The question is this. Which of 15 crystals that contain mercury has a band gap of 0.50 eV, within 0.08 eV? The band gap is calculated for one candidate at a time, with HSE06 in VASP. The geometries were not relaxed with the same method. They had been relaxed with PBEsol in advance.

Each candidate is listed with its mean atomic mass, which is known beforehand.

```
candidate            mean atomic mass (u)
HgPb3Te3Se (Amm2)                     160
Cd3HgTe4 (Cm)                         131
HgSbAs (R3m)                          132
Cd5HgTeSe5 (P3m1)                     107
Zn2Cd3Hg3Se8 (Cmm2)                   106
Li2HgSiTeSe3 (Cc)                      76
In2HgTe4 (I-4)                        134
In2HgS4 (spinel)                       80
Zn2CdHgTe4 (P3m1)                     119
HgGeSe (P2_1/m)                       117
HgN2 (C2/m)                            76
ZnHgS2O8 (Pm)                          38
ZnHg3Se4 (P-43m)                      123
Mg2HgTe2Se (I-4m2)                     97
GaInHgTe4 (Aem2)                      128
```

We draw on earlier results for crystals that contain mercury. In these, a higher mean atomic mass usually comes with a smaller band gap. The search is guided accordingly.

We begin with Zn2Cd3Hg3Se8. The result is 1.08 eV. The value is too high. A higher mean atomic mass is called for, so GaInHgTe4 comes next (128 u). The result is 0.97 eV. The result lies above the target. We therefore turn to a crystal with a higher mean atomic mass: In2HgTe4, at 134 u. Its value is 1.25 eV. The result for In2HgTe4 moved away from the target, against the rule of thumb. The mean atomic mass is not all that counts. The search continues. Being too high, this points towards a higher mean atomic mass. The candidate HgPb3Te3Se, with a mean atomic mass of 160 u, gives 0.47 eV. With this result the target is met. The search ends here.